## Which of the crystals that contain aluminium has the wanted density

The question is which of 13 crystals that contain aluminium has a density of 9.23 g/cm³ to within 0.20 g/cm³. The density is obtained candidate by candidate from PBE calculations in VASP 6.6.1. The mean atomic mass is already known for every candidate and is listed below:

| candidate | mean atomic mass (u) |
|---|---|
| AlNi2Sb (Pmn2_1) | 67 |
| AlCoCu2 (P-3m1) | 53 |
| AlGaIn2N4 (P222_1) | 48 |
| Sc4AlGa3N8 (Pm) | 33 |
| La2Al4Ni3Ag3 (Amm2) | 74 |
| Y2MnAlO6 (R-3) | 36 |
| AlPb2BiO6 (Fm-3m) | 75 |
| AlCoNiPt (Pmmm) | 85 |
| AlN (WC type) | 20 |
| AlInB2N4 (P-4m2) | 27 |
| LaLuAl2O6 (R32) | 46 |
| MgZrAl2O6 (R32) | 27 |
| Al3C2F (P-4m2) | 21 |

Within crystals that contain aluminium, those with a higher mean atomic mass have in earlier results mostly shown a higher density, so the mean atomic mass serves as a guide when choosing among the candidates.

AlNi2Sb is calculated first, and its density is 7.39 g/cm³. As this falls short, the next choice is AlCoNiPt, whose mean atomic mass of 85 u is higher, and its result is 11.10 g/cm³. A linear estimate based on the last two results gives a mean atomic mass of about 76 u, and AlPb2BiO6, with 75 u, is closest among the remaining candidates. Its result is 9.35 g/cm³. This is the crystal we were looking for, so the search ends here after three runs.